**Which biaxial strain in the (10-10) plane brings the band gap of Ca2TeSe (R-3m) to its target value**

Using PBE in GPAW, we searched for the biaxial strain in the (10-10) plane that brings the band gap of Ca2TeSe (R-3m) to 1.397 eV, with a tolerance of 0.010 eV. Only the settings -3, -2, -1 and 0 % were available for runs, and no values between them have been computed.

A first run at 0 % yielded 1.587 eV.

Since the first result was too high and had come from a setting at the edge of the range, every remaining candidate lay on a single side of it. The search moved to −1 %, and this run gave 1.529 eV.

The last two runs, joined by a straight line, point to about −3.3 %. At −3 %, the nearest setting we could use, the calculation gave 1.391 eV.

Since this is within the tolerance, the search was complete.